Which of 11 crystals of space group P6_3mc has a refractive index of 1.930, within 0.020? I calculate the refractive index with r2SCAN in the unnamed code, one candidate at a time. The table shows the minimum direct gap of the candidates, taken from earlier calculations.

```
candidate	minimum direct gap (eV)
Al2InN3	1.7
HfSiC2	1.4
YInCO	1.4
ZnS	2.7
ScAl2N3	3.6
YAlCO	2.5
CdS	1.6
CuSeCN	2.2
MgS	4.1
YGaCO	2.9
Al2BN3	5.1
```

I choose the next candidate using a trend from earlier results: in crystals of space group P6_3mc, a larger minimum direct gap mostly comes with a lower refractive index.

The first candidate is ZnS. Its refractive index comes out as 2.329. Since the value is too high, I choose a crystal with a larger minimum direct gap, namely MgS at 4.1 eV. Its result is 1.939. So this is the crystal the search was after, and I stop here.